Which of the 12 films that contain yttrium reaches an ionisation energy of 7.38 eV, within 0.10 eV, follows from calculations with PBEsol in SIESTA 5.4.2, run for one candidate at a time. The geometries rest on a prior relaxation with PBE, a different method from the one used for the values.

Earlier calculations provide the band gap of every candidate. The table shows these values.

| candidate | crystal structure | film | band gap (eV) |
|---|---|---|---|
| YSc2AlN4(010) | C2/m | 8.0 Å | 0.9 |
| Lu2YN3(010) | Immm | 4.8 Å | 0.4 |
| Y2O3(0001) | R-3c | 10.1 Å | 3.0 |
| YAlO3(11-20) | R-3c | 8.0 Å | 3.9 |
| YInN2(100) | P4/nmm | 3.4 Å | 0.8 |
| YAl2InN4(11-20) | P3m1 | 5.1 Å | 0.8 |
| YSc2N3(010) | Immm | 4.7 Å | 0.4 |
| Y2Sc4Al3N9(10-10) | – | 8 Å, Y at the surface | 0.4 |
| YAl3N4(11-20) | P3m1 | 6.5 Å | 2.3 |
| YScInN3(010) | Imm2 | 4.7 Å | 1.4 |
| YTaO4(010) | P2/c | 16.6 Å | 4.0 |
| LaYSb2(11-20) | R-3m | 4.5 Å | 0.6 |

For films that contain yttrium, earlier results link a larger band gap to a higher ionisation energy in most cases. The choice of the next candidate follows this trend.

The first result, for YSc2N3(010), is 2.93 eV.

The value is too low, so YTaO4(010), with a larger band gap of 4.0 eV, comes next and gives 7.40 eV.

With this match, the search concludes after two runs.